Which of 9 crystals of space group F-43m has a formation energy of −2.50 eV/atom, to within 0.10 eV/atom? The formation energy is calculated with PBE in CP2K, one candidate at a time.

Earlier calculations have provided the mean nearest-neighbour distance for every candidate. These are collected in the following table.

| candidate | mean nearest-neighbour distance (Å) |
|---|---|
| LuYMgOs | 3.03 |
| AgAu2Sn | 2.95 |
| ScTaZnRe | 2.80 |
| TiSnO4 | 1.83 |
| AlCu2Ag | 2.65 |
| BaTaSbO6 | 2.09 |
| CaZrNbPbO6 | 2.20 |
| SrTaSbO6 | 2.07 |
| BaSrTiRuO6 | 2.16 |

We are guided by earlier results for crystals of space group F-43m: within this group, a larger mean nearest-neighbour distance mostly goes with a higher formation energy. The first candidate is LuYMgOs, whose formation energy comes out at −0.12 eV/atom. Since the value is too high, we choose BaSrTiRuO6, with a smaller mean nearest-neighbour distance of 2.16 Å, and obtain −2.46 eV/atom. This is the crystal we were looking for, so the search ends here.